Tuning the density of SrMnO3 (C222_1) by varying the biaxial strain in the (001) plane

For SrMnO3 (C222_1), which biaxial strain in the (001) plane gives a density of 5.02 g/cm³, to within 0.02 g/cm³? Calculations with SevenNet-l3i5+D3(BJ), run in SevenNet, will tell us. The set of available settings is limited to -1.5, 0, +1.5 and +3 %.

A first run at 0 % yields 5.24 g/cm³.

At this stage the value is too high. We know that stretching a crystal usually lowers its density, so we move to +1.5 % and obtain 5.13 g/cm³.

A linear estimate from the last two runs puts the target at about +3.0 %. The nearest setting we can use is +3 %, giving 5.02 g/cm³.

This is within the tolerance, so the search stops here.